The goal is to find the biaxial strain in the (001) plane that brings the mean nearest-neighbour distance of V6GeSn (Pm-3) to 2.399 Å, with a tolerance of 0.002 Å. Each run is a PBE calculation in VASP 6.6.1. You can only run the calculation at the following settings: -3, -1.5, 0, +1.5 and +3 %.

We start at 0 % and get 2.412 Å. The current value is too high. We know that stretching a crystal usually moves its atoms apart. That points to -1.5 % as the next setting, and it gives 2.404 Å. Fitting a straight line through the last two runs gives about -2.4 % for the target. The next run is therefore at -3 %, the nearest available setting, and gives 2.392 Å. Between -3 % and -1.5 % there is no other setting to try, and the target of 2.399 Å falls between their results. Neither result is within the tolerance. We report -1.5 % as the closest, with 2.404 Å, and note that a straight line between the two results crosses 2.399 Å at about -2.1 %.